Candidate search for a specified lattice parameter a among crystals of space group I-4 that contain sulfur

This search looked for a crystal among 10 crystals of space group I-4 that contain sulfur whose lattice parameter a was 5.77 Å to within 0.02 Å. Each candidate was calculated separately with SevenNet-l3i5 in SevenNet.

Each candidate is listed below with its mean atomic mass, which was known before the search.

```
candidate	mean atomic mass (u)
YGaCu2S4	51.7
ZnAg2SnS4	66.0
ZnAg2SiS4	54.7
ZnSO4	26.9
AlInCu2S4	49.6
ZnAl2S4	35.4
ZnGa2S4	47.6
InAg2BS4	58.7
AlGaAg2S4	55.1
ZnIn2S4	60.5
```

The choice was guided by earlier results for crystals of space group I-4 that contain sulfur: in most of them, a higher mean atomic mass came with a larger lattice parameter a. ZnAl2S4 was calculated first and gave 5.36 Å. The result was below the target, so the next candidate had a higher mean atomic mass. This was AlGaAg2S4 (55.1 u), which gave 5.77 Å. This crystal met the tolerance, and the search ended with it. In total, two runs were made.